The aim here is to find the pressure at which the density of In2Pt (antifluorite) comes to 11.004 g/cm³, within 0.020 g/cm³. Each step is a PBEsol calculation run in VASP. Since calculations could be done at 0, 1, 2, 3 and 4 GPa only, the question must be answered among these values.

A first calculation at 0 GPa yields 10.898 g/cm³. At present the result is too low. We know that pressure raises the density, and this points towards 2 GPa. That setting gives 11.088 g/cm³. Fitting a straight line to the last two runs puts the target at about 1.1 GPa. We take 1 GPa, as close as we can get, and find 10.993 g/cm³. We have thus reached 11.004 g/cm³ within the tolerance, and the search finishes here.

The runs described above are listed below in the order in which they were carried out.

| pressure (GPa) | density (g/cm³) |
|---|---|
| 0 | 10.898 |
| 2 | 11.088 |
| 1 | 10.993 |